**Crystal selection by density of states near the Fermi level among crystals that contain molybdenum**

The question is which of 9 crystals that contain molybdenum has a density of states near the Fermi level equal to 0.507 states/eV per atom to within 0.020 states/eV per atom. Candidates are calculated one after another with optB86b-vdW, using VASP. The crystal structures were relaxed beforehand with r2SCAN. Known values of mean atomic mass for all candidates:

| candidate | mean atomic mass (u) |
|---|---|
| TiTaW5Mo (R3m) | 155.5 |
| NbMo2CN2 (I4mm) | 54.1 |
| HfTi2MoSi4 (Pmmm) | 60.3 |
| W2Mo3 (C2/m) | 131.1 |
| MoP2 (Cmc2_1) | 52.6 |
| CoMo2 (I4/mcm) | 83.6 |
| MoB2 (P6/mmm) | 39.2 |
| Pd2Mo (I4/mmm) | 102.9 |
| GaMo2C (P6_3/mmc) | 68.4 |

In earlier results for crystals that contain molybdenum, crystals with a higher mean atomic mass mostly also had a higher density of states near the Fermi level, and this is used to direct the search.

1. For CoMo2, the first crystal calculated, the density of states near the Fermi level comes out as 1.103 states/eV per atom.
2. The value is too high. MoB2, with its lower mean atomic mass of 39.2 u, is calculated next and yields 0.500 states/eV per atom.

This crystal is the one sought, and the search ends.